The search looks among 9 crystals of three elements for one with an effective electron mass of 0.354 mₑ, to within 0.010 mₑ. Candidates are calculated one after the other with revPBE+D3(BJ) in Quantum ESPRESSO. All structures used here had previously been relaxed with PBE. The table below lists the band gap of every candidate, taken from earlier calculations.

| candidate | structure | band gap (eV) |
|---|---|---|
| CsSrI3 | P1 | 3.9 |
| ZnCd3Se4 | Cm | 0.7 |
| MgIn2O4 | spinel | 2.0 |
| GaBP2 | P-4m2 | 0.4 |
| Al3Sb2As | P3m1 | 0.4 |
| GaInP2 | P-4m2 | 0.9 |
| CsSrBr3 | P1 | 4.4 |
| Al2AsP | P2_13 | 0.7 |
| CsSrCl3 | P1 | 5.3 |

In earlier results for crystals of three elements, band gap and effective electron mass have mostly risen together, a larger band gap going with a larger effective electron mass. This helps decide which candidate to try.

The calculation for MgIn2O4, the first candidate, gives 0.260 mₑ. That is too low, so a crystal with a larger band gap comes next: CsSrI3, whose band gap is 3.9 eV. It gives 0.347 mₑ. Since the value is within the tolerance, this crystal is the answer, and no further crystals need to be checked.